At which biaxial strain in the (001) plane does the density of Ba2HfTiO6 (Fm-3m) reach 7.32 g/cm³, within 0.01 g/cm³? I ran PBEsol calculations in the unnamed plane-wave code to find out. Calculations were possible at 0, +0.8, +1.6 and +2.4 %, and at no other settings.

At 0 % the result is 7.41 g/cm³.

The value so far is too high. Since stretching a crystal usually lowers its density, the next run goes to +0.8 %, which gives 7.32 g/cm³.

Close enough to the target of 7.32 g/cm³. Done after two runs.